The search covers 11 crystals of space group R3m. Sought: a minimum direct gap of 0.75 eV within 0.08 eV, calculated with PBE in Quantum ESPRESSO, one candidate per run. Geometries come from an earlier relaxation with PBE+D3(BJ). Known in advance for all candidates: the mean atomic mass.

| candidate | mean atomic mass (u) |
|---|---|
| SbAsTe2Se | 106.2 |
| BiSbTeSe2 | 123.3 |
| MoS2 | 53.4 |
| AlBiO3 | 56.8 |
| WS2 | 82.7 |
| InTe | 121.2 |
| MoSe2 | 84.6 |
| InSe | 96.9 |
| Al2SeS | 41.2 |
| TaBiC2 | 103.5 |
| YBiTe3 | 136.1 |

Earlier results for crystals of space group R3m show that a higher mean atomic mass mostly goes with a smaller minimum direct gap. This guides the choice of the next candidate.

For TaBiC2, calculated first, the result is 1.19 eV. The result is too high. The next candidate is InTe, with a higher mean atomic mass of 121.2 u. It gives 0.21 eV. The last two results, joined by a straight line, place the target near a mean atomic mass of 111.4 u. Of the remaining candidates, SbAsTe2Se (106.2 u) is closest. Result 0.27 eV. Search ended without a match after three runs. From the results so far and the search rule, the wanted crystal should have a mean atomic mass between 103.5 u and 106.2 u, but no untried candidate falls in that range. Closest result: TaBiC2, at 1.19 eV.